From 12 crystals of space group R-3m, a crystal is to be identified whose maximum zone-centre phonon frequency without LO shift is 144.0 cm⁻¹, within 20.0 cm⁻¹. The maximum zone-centre phonon frequency without LO shift is obtained one candidate at a time from PET-OMat-S calculations in UPET. The following table gives the mean atomic mass of all candidates, as known beforehand.

```
candidate   mean atomic mass (u)
Cu4GeTe5                      96
Ta4NbC5                       88
Sn8Te4SeS3                   102
YbMnO2                        65
HgAsSe2                      108
CoPdO2                        49
Al4Sn                         45
TiPtSi4                       59
YGa4N5                        44
KLaO2                         53
CoCuS2                        47
Ni4PdPt                       89
```

The choice is guided by earlier results for crystals of space group R-3m: where the mean atomic mass is higher, the maximum zone-centre phonon frequency without LO shift mostly takes a smaller value.

The first candidate is YbMnO2, whose maximum zone-centre phonon frequency without LO shift comes out as 335.5 cm⁻¹.

The value is too high. Taking Ni4PdPt next, whose mean atomic mass is 89 u and thus higher, gives 241.8 cm⁻¹.

To lower the result, the search moves to a higher mean atomic mass: Cu4GeTe5, with 96 u, gives 154.0 cm⁻¹.

This lies within the tolerance, and the crystal is accordingly the one sought.